# Finding the biaxial strain in the (001) plane that gives Al3SbAs2 (Cm) a chosen volume per atom

The question here is at which biaxial strain in the (001) plane the volume per atom of Al3SbAs2 (Cm) reaches 24.56 Å³, within 0.04 Å³. We answer it with LDA calculations in SIESTA 5.4.2. The list of possible settings is short: 0, +1, +2 and +3 %. Nothing outside that list can be run.

We begin at +3 %, which gives 25.40 Å³. Here the physics tells us where to go: stretching a crystal usually gives it more volume. Our value is too high, so we step to +1 % and get 24.84 Å³.

From the last two runs, a linear estimate says about 0.0 %. We go to 0 %, as close as we can get, and the result is 24.56 Å³. That is within the tolerance, and the search stops after three runs.